Among 13 crystals of two elements, one with an elastic constant C44 of 64 GPa (tolerance 3 GPa) is sought. Each candidate is calculated in turn with PET-MAD-S 1.6 in UPET. Each candidate's volume per atom, taken from earlier calculations, is listed below.

| candidate | volume per atom (Å³) |
|---|---|
| BaIn3 (Cu3Au type) | 31.1 |
| Nb2C (CdI2 type) | 14.2 |
| TaV2 (cubic Laves) | 14.9 |
| YS (rock salt) | 21.2 |
| ZnS (wurtzite) | 19.6 |
| InSb (rock salt) | 28.1 |
| YB2 (P6/mmm) | 12.2 |
| LaSb (rock salt) | 35.1 |
| YAl3 (Cu3Au type) | 19.2 |
| LuAu (CsCl type) | 21.3 |
| Ca2As (I4/mmm) | 27.1 |
| Mg3Sn (P6_3/mmc) | 22.3 |
| ZrO2 (P4_2/mnm) | 12.9 |

The choice is guided by earlier results for crystals of two elements: a larger volume per atom mostly means a lower elastic constant C44. ZnS comes first and yields 28 GPa. Below the target, so a smaller volume per atom is needed: YB2, at 12.2 Å³, gives 125 GPa. The last two results, joined by a straight line, point to a volume per atom near 16.9 Å³. TaV2, at 14.9 Å³, comes nearest and gives 71 GPa. To come down, the search turns to a larger volume per atom: YAl3 (volume per atom 19.2 Å³) yields 65 GPa. This is the crystal sought. The search took four runs.